# Strain along [11-20] under uniaxial stress required for a target minimum direct gap in AlN (wurtzite)

The aim is to find the strain along [11-20] under uniaxial stress at which the minimum direct gap of AlN (wurtzite) reaches 4.070 eV, within 0.009 eV. This is determined from PBE calculations in SIESTA. No runs can be made at settings other than 0, +0.8, +1.6 and +2.4 %.

The initial run is at 0 %. It gives 4.132 eV.

The first run used the setting at one end of the range. Its value was too high. Only settings on one side are left, so +1.6 % is next. It gives 4.008 eV.

A linear estimate based on the last two runs gives roughly +0.80 %. The next run uses +0.8 %, nearest to that, and yields 4.070 eV.

This is within the tolerance, and the search ends here.

The table lists the runs above in the sequence in which they were made.

```
strain (%)  minimum direct gap (eV)
0                             4.132
1.6                           4.008
0.8                           4.070
```